Search over 9 crystals that contain selenium for a band gap of 2.3 eV within 0.1 eV. Method: PBE0@PBE in GPAW, one candidate per run. All structures had been relaxed with PBE first. Known mean atomic mass of each candidate:

| candidate | structure | mean atomic mass (u) |
|---|---|---|
| GeSe2 | I-42d | 76.86 |
| LiInSe2 | Pna2_1 | 69.93 |
| Mg3TeSeS | P3m1 | 51.92 |
| AlGaAg2Se4 | I-4 | 78.54 |
| TaAu3Se3S | R3m | 130.10 |
| Mg3SnPb2Se3S3 | Cm | 78.26 |
| Li2TaNbSe6 | R3 | 76.16 |
| Cd2SeSO8 | Amm2 | 38.65 |
| MgZnSe2 | R3m | 61.91 |

The choice is guided by earlier results for crystals that contain selenium: a higher mean atomic mass mostly means a smaller band gap.

The first run, for MgZnSe2, gives 3.2 eV. Too high, hence AlGaAg2Se4, with mean atomic mass 78.54 u, which is higher. It gives 2.3 eV. The result meets 2.3 eV within the tolerance, and this crystal is the one looked for.